The question is at which pressure the lattice parameter a of MgAu (CsCl type) reaches 3.264 Å, within 0.006 Å. We answer it with LAK calculations in VASP 6.6.1. Keep in mind that calculations are possible at 0, 4, 8 and 12 GPa and at no other settings.

The first run, at 0 GPa, gives 3.313 Å. Known from physics: pressure usually shortens the lattice parameters. With the current value too high, the search moves to 4 GPa and obtains 3.263 Å. This lies within the tolerance around the target of 3.264 Å, so the search ends after two runs. For reference, interpolation between the runs gives about 3.92 GPa for exactly 3.264 Å.